Which share of Zn replaced by Cd gives Mg3Zn5S8 (Pm) the wanted lattice parameter c

Using VASP 6.6.1 with LDA, runs for Mg3Zn5S8 (Pm) at different values of share of Zn replaced by Cd are made until the lattice parameter c comes within 0.02 Å of 12.58 Å. Of all possible settings, only 0, 20, 60, 80 and 100 % can be used in a run.

At 100 %, the first calculation returns 13.11 Å.

With the starting run at the edge of the range and its value too high, all remaining candidates lie on one side. Result for 80 %: 13.00 Å.

The target should fall at about 4 %, going by a straight line through the last two runs. 0 % is the nearest available choice and gives 12.53 Å.

Since the results at 0 % and 80 % bracket the target, 60 % is tried next and gives 12.87 Å.

The target lies between the results at 0 % and 60 %, so the next run is at 20 %, between the two. It gives 12.62 Å.

Between the neighbouring settings 0 % and 20 % the result passes 12.58 Å, but neither run lands within tolerance. Best available is 20 % (12.62 Å). Interpolating linearly gives about 11 %.

Runs so far, in chronological order:

| share replaced (%) | c (Å) |
|---|---|
| 100 | 13.11 |
| 80 | 13.00 |
| 0 | 12.53 |
| 60 | 12.87 |
| 20 | 12.62 |